# A search among crystals of space group R3m for a chosen elastic constant C11

In this section I look among 17 crystals of space group R3m for one whose elastic constant C11 is 193 GPa, to within 10 GPa. Each candidate was calculated in turn with MACE-MPA-0, using MACE 0.3.16. Earlier calculations provide the mean nearest-neighbour distance of every candidate, and I collect them here.

```
candidate     mean nearest-neighbour distance (Å)
MgGa4CdO8                                    1.97
TaNbSiC                                      2.32
KLiNb2O6                                     2.00
Mg4CdTeS4                                    2.51
Cu4SiP10                                     2.23
In8As4P3N                                    2.50
SrCaPt3O8                                    2.10
HfWMoC2                                      2.15
Ti2Nb2VN5                                    2.11
Co2PdRu2Si10                                 2.37
HfTiAl4C5                                    2.06
TaWCN                                        2.14
AlGa4In3As8                                  2.52
InAgSO                                       2.48
Al2Ga3SbAs4                                  2.49
ZrCoSi2Ge2                                   2.41
Si9Sn5                                       2.50
```

For crystals of space group R3m, previous results indicate that the elastic constant C11 is mostly lower when the mean nearest-neighbour distance is larger. This tells me which candidate to take next.

The search starts with Si9Sn5. Its elastic constant C11 is 113 GPa.

The result is below the target. Moving to a smaller mean nearest-neighbour distance, I took Co2PdRu2Si10, at 2.37 Å, which gives 189 GPa.

This crystal is the one sought, and two runs were enough to find it.